Our goal is a crystal with a band gap of 2.2 eV, within 0.2 eV, among 11 crystals of three elements. With LDA in CP2K, we calculate one candidate at a time until we find one. Before these calculations, all structures were relaxed with a different method, PBEsol. The mean atomic mass of every candidate is known in advance and is given in the following table.

```
candidate  structure  mean atomic mass (u)
Al2GaN3       P6_3mc                  27.6
Al2InN3       Cmc2_1                  35.1
Al2SiO5         Cmcm                  20.3
MnCr2P3        P-3m1                  42.0
Si3Ge4C           Cm                  48.3
GaAlAs2           P1                  61.6
AlIn3N4         P3m1                  53.4
Mg2Hg3Te5       Imm2                 128.8
CaMg2Sb2       P-3m1                  66.4
GaPO4         C222_1                  27.4
LaCo2P2       I4/mmm                  63.7
```

For crystals of three elements, earlier results suggest that a higher mean atomic mass mostly goes with a smaller band gap. This trend helps us decide which candidate to try next. The first candidate is MnCr2P3, and the calculation gives 0.0 eV. Because the value is below the target, we look for a lower mean atomic mass and take Al2SiO5 (20.3 u). Its result is 5.6 eV. A straight line through the last two results puts the target at a mean atomic mass of about 33.5 u. Nearest remaining: Al2InN3 (35.1 u), which gives 2.3 eV. This crystal is therefore the one we were looking for, and the search ends here.